Using r2SCAN+rVV10 in VASP, we calculate the ionisation energy of 10 films with (110) faces one at a time until one reaches 4.77 eV, within 0.10 eV. The crystal structures had been relaxed beforehand with a different method, PBE.

From earlier calculations, the band gap of each candidate is already known, and the values are listed below.

| candidate | crystal structure | film | band gap (eV) |
|---|---|---|---|
| MgO(110) | rock salt | 9.0 Å | 2.51 |
| HfSnO4(110) | C2/m | 11.3 Å | 2.84 |
| AlP(110) | zinc blende | 15.6 Å | 1.55 |
| Ge2N2O(110) | Imm2 | 11.8 Å | 2.06 |
| Pb5TeS4(110) | C2/m | 8.2 Å | 1.39 |
| C(110) | diamond | 6.3 Å, H-capped | 2.64 |
| YScN2(110) | P4/mmm | 11.8 Å | 0.45 |
| Sn(110) | diamond | 9.4 Å, H-capped | 0.62 |
| TiC(110) | zinc blende | 11.7 Å | 0.33 |
| AlHO2(110) | Pnma | 6.9 Å | 3.73 |

Within films with (110) faces, those with a larger band gap have in earlier results mostly shown a higher ionisation energy, so the band gap serves as a guide when choosing among the candidates. We start with YScN2(110) and obtain an ionisation energy of 3.42 eV. The value is too low. A larger band gap should help, so we take AlP(110), whose band gap is 1.55 eV, and obtain 6.01 eV. Taking the last two results as points on a straight line places the target at a band gap near 1.02 eV. With 1.39 eV, Pb5TeS4(110) is the nearest remaining candidate. It gives 4.83 eV. We have therefore found the crystal in question and can stop here.